Searching crystals that contain nickel for a crystal with a given density

Target: a density of 8.24 g/cm³, within 0.20 g/cm³, among 14 crystals that contain nickel. Each candidate is calculated with EAM in LAMMPS, one after the other. The known mean atomic mass of the candidates is as follows.

| candidate | structure | mean atomic mass (u) |
|---|---|---|
| Co2Ni3Cu | Cm | 60 |
| Al4NiPt3 | Im-3m | 94 |
| FeNi6Pt | Fm-3m | 75 |
| Fe2CoNi3Pt2 | Pmm2 | 92 |
| Co3Ni3PtW | P-4m2 | 91 |
| NiCu6 | C2/m | 63 |
| CoNi2Pt | Cmmm | 93 |
| Fe8Ni3Cu | P-3m1 | 57 |
| AlNi2Cu4Pt | R-3m | 74 |
| NiCu3 | P6_3/mmc | 62 |
| FeNi | Imma | 57 |
| FeCo3Ni3Pd2 | P31m | 69 |
| Fe4Co3Ni | Im-3m | 57 |
| CoNi3Pd4 | R-3m | 83 |

In crystals that contain nickel, the density is mostly higher when the mean atomic mass is higher, as earlier results show. The search uses this trend to pick candidates.

1. The first candidate is NiCu6, with a density of 8.88 g/cm³.
2. To lower the result, the search moves to a lower mean atomic mass, choosing Fe8Ni3Cu (57 u). Its result is 8.24 g/cm³.

This crystal is the one that was looked for, and the search ends after two runs.